**Finding the biaxial strain in the (001) plane that gives Si3Sn2 (Cm) a chosen density**

The density of Si3Sn2 (Cm) is to be brought to 4.159 g/cm³, within 0.008 g/cm³, by choosing the biaxial strain in the (001) plane. LDA calculations in SIESTA are used. Runs can be made at -1, 0, +1 and +2 % only.

At 0 %, the first result is 4.263 g/cm³. So far the value was too high. The search moved to +2 % because stretching a crystal usually lowers its density. This run gave 4.164 g/cm³. The result lies within the tolerance. No further runs were needed.